The question here is what biaxial strain in the (0001) plane brings the density of AlGaInN3 (P3m1) to 5.655 g/cm³, within 0.010 g/cm³. Runs with PBE in VASP are used to find it. Within this data set, results can only be looked up at -2.25, -1.5, -0.75 and 0 %.

The first run, at 0 %, gives 5.498 g/cm³. So far the value is too low. It is known that stretching a crystal usually lowers its density. This points to -0.75 % as the next setting, and the run there gives 5.562 g/cm³. A linear estimate from the last two runs gives about -1.84 %. The next run is therefore at -1.5 %, the nearest available setting, and the result is 5.628 g/cm³. The last step went the right way but not far enough, so the next run is at -2.25 %, further on. It gives 5.695 g/cm³. The search stops here without a setting that fits. The neighbouring settings -2.25 % and -1.5 % give results on both sides of 5.655 g/cm³, but both are outside the tolerance. The closer of the two is -1.5 %, with 5.628 g/cm³. A straight line between them suggests about -1.80 % as the point where the target would be met.